Finding a crystal with a given formation energy among crystals that contain zinc

This search looks through 14 crystals that contain zinc for a formation energy of -1.8128 eV/atom, within 0.0700 eV/atom. I ran SevenNet-l3i5 calculations in SevenNet 0.13.0 for one candidate after another.

From earlier calculations I already have the mean nearest-neighbour distance for every candidate, as shown in the following table.

```
candidate             mean nearest-neighbour distance (Å)
Zn2GeSnO6 (R3)                                       1.97
MgZnSnO4 (Imma)                                      2.03
ZnSnSbP (I2_12_12_1)                                 2.53
Zn2CdHgS4 (P3m1)                                     2.44
ZnHgO2 (Cmmm)                                        2.07
HfZn2AuPd4 (R-3m)                                    2.70
ZnNi (P4/mmm)                                        2.53
ZnFe2Ru (Heusler)                                    2.56
MgZn3O4 (R3m)                                        2.00
MgZnCl4 (Cmmm)                                       2.45
ZnCu2SnO4 (P-3m1)                                    1.92
Mg3ZnSi4N8 (R-3m)                                    1.99
ZnCuF4 (Cmmm)                                        1.97
ZnPtO3 (Cmcm)                                        2.05
```

For crystals that contain zinc, earlier results show that a larger mean nearest-neighbour distance mostly goes with a higher formation energy, and I choose the next candidate on that basis. I started with ZnCuF4 and obtained -1.9299 eV/atom. The result is below the target. Next came MgZnSnO4, with a larger mean nearest-neighbour distance of 2.03 Å, which gave -1.8256 eV/atom. That matches the target of -1.8128 eV/atom within the tolerance, so this is the crystal I was after.